To determine the pressure that gives AlInCdO4 (R3m) a band gap of 1.05 eV (within 0.01 eV), I performed calculations with PBE in VASP. Calculations are available only at the following settings: 0, 1.5, 3, 4.5 and 6 GPa.

At 0 GPa, the starting point, the result is 0.93 eV. I began at one end of the range of settings, and the result there was too low. All remaining candidates lie on the opposite side, so the second run uses 1.5 GPa. It gives 0.96 eV.

On a linear estimate from the last two runs, the target lies at about 6.0 GPa. The next run was therefore at 6 GPa, which is as close as the settings allow, and it gives 1.05 eV. This meets the target of 1.05 eV within the tolerance, which concludes the search.